Finding the biaxial strain in the (10-10) plane that gives InBP2 (R3m) a target volume per atom

Here I determine, with PET-OMat-S calculations in UPET, the biaxial strain in the (10-10) plane at which InBP2 (R3m) has a volume per atom of 18.6 Å³ within 0.1 Å³. Only the settings -3, -1.5, 0, +1.5 and +3 % can be calculated here.

I start at +3 %, which gives 18.9 Å³. Because stretching a crystal usually gives it more volume and the current value is too high, the next setting to try is 0 %. It gives 18.2 Å³.

Drawing a straight line through the last two results, I expect the target at about +1.7 %. At +1.5 %, the nearest setting, I get 18.6 Å³. This falls within the tolerance, so I ended the search.